The question considered here is which of 12 crystals that contain tellurium reaches an effective electron mass of 0.131 mₑ to within 0.010 mₑ. Calculations in GPAW with PBEsol+D3(BJ) address it, candidate by candidate. Structural relaxation had been carried out beforehand with PBEsol, and the resulting structures were used without further change. The band gap of each candidate is known from earlier calculations and is listed in the following table.

```
candidate    structure  band gap (eV)
ZnBeCdTe3         P3m1           1.17
CaTeO4          I4_1/a           2.06
Zn3HgTe2Se2       Pmm2           0.30
Mg10TeSe8S          Cm           1.72
MgCd2Te3          Imm2           1.18
Li2GaInTe4         I-4           1.61
MgZn2BeTe4        P3m1           1.63
Zn10TeSe8S          Cm           0.95
MgBeCd2Te4        P3m1           1.19
MgZnCdTe3         P3m1           0.98
ZnCdSnTe3         P3m1           0.56
Cd3Te2Se          Imm2           0.47
```

For crystals that contain tellurium, previous results suggest that the band gap and the effective electron mass tend to rise together: those with a larger band gap mostly have a larger effective electron mass. This serves as a guide in the present search. Starting with MgCd2Te3, the calculated effective electron mass is 0.099 mₑ. To raise the result, a candidate with a larger band gap is selected, namely MgBeCd2Te4 (1.19 eV). It yields 0.114 mₑ. This value is too low, so a crystal with a larger band gap is considered next: MgZn2BeTe4, whose band gap is 1.63 eV. It gives 0.127 mₑ. The deviation from the target lies within the tolerance. This crystal is accordingly the one sought, found after three runs.